For In4Se3S (single layer), the biaxial strain in its plane was sought at which the band gap equalled 1.604 eV to within 0.020 eV. All runs used r2SCAN in GPAW. Runs were restricted to 0, +0.8, +1.6 and +2.4 %.

A first calculation at +1.6 % returned 1.745 eV.

The first value was above the target. A probe at +2.4 % was made next and yielded 1.601 eV.

The tolerance was met, and the search ended here.